# Worked example: a target formation energy among crystals that contain molybdenum

Which of these 9 crystals that contain molybdenum reaches a formation energy of 0.408 eV/atom, within 0.030 eV/atom? Candidates are calculated singly with r2SCAN+rVV10 in VASP 6.6.1. Known beforehand is the mean atomic mass of every candidate:

| candidate | mean atomic mass (u) |
|---|---|
| WMo3Te8 (Imm2) | 124.37 |
| W2MoSi6 (C222) | 70.24 |
| Ti2MoSe6 (C2/m) | 73.95 |
| HfMoTeSe3 (P3m1) | 106.49 |
| Nb3AlRhMo3 (Pmm2) | 87.06 |
| WMo2Te2Se2S2 (P3m1) | 94.78 |
| ReW2MoSe8 (Pmm2) | 106.80 |
| WMo3O12 (Amm2) | 41.48 |
| WMo (P4/mmm) | 139.90 |

For crystals that contain molybdenum, earlier results show that those with a higher mean atomic mass mostly have a higher formation energy, so the choice follows mean atomic mass.

First, WMo3O12. Its formation energy comes out as -2.136 eV/atom. The result is below the target, so we move to a higher mean atomic mass and take WMo, at 139.90 u. Result: 0.396 eV/atom. The search ends here: this crystal is the one sought, after two runs.